The target is a volume per atom of 31.97 Å³, within 0.90 Å³, and the candidates are 10 crystals of space group R3m. Calculations with SevenNet-l3i5 in SevenNet are run for one candidate after another. The following table gives the mean atomic mass of every candidate, which is known in advance.

```
candidate     mean atomic mass (u)
InTlP2                          95
Al3BP4                          27
MgSc3ZnAlO8                     27
AlNiAg                          65
Cs2TiI3Br3                     104
Mg2TeSe                         64
Ga2In3Sb3As2                   100
Ti2Ta5SiC6                      79
Si4SnC5                         29
AlGaBi2                        129
```

Earlier results for crystals of space group R3m show that those with a higher mean atomic mass mostly have a larger volume per atom. The next candidate is chosen with this in mind.

The first crystal to be calculated is AlGaBi2, and the result is 33.68 Å³. Since the value is too high, a candidate with a lower mean atomic mass is chosen next. This is Cs2TiI3Br3, whose mean atomic mass is 104 u, and its result is 42.03 Å³. The value for Cs2TiI3Br3 went in the wrong direction, despite what the mean atomic mass suggested. The mean atomic mass alone does not fix the result, so the search carries on. To bring the value down, the next candidate should have a lower mean atomic mass. The choice is AlNiAg, at 65 u, which gives 15.31 Å³. From the last two points, a straight line predicts a mean atomic mass of roughly 89 u. The nearest remaining crystal is InTlP2, with 95 u. It yields 27.16 Å³. The last two results, joined by a straight line, meet the target at a mean atomic mass of about 107 u. Of the remaining crystals, Ga2In3Sb3As2 (100 u) is closest. It gives 31.43 Å³. With this result inside the tolerance, the crystal is identified, and the workflow stops after five runs.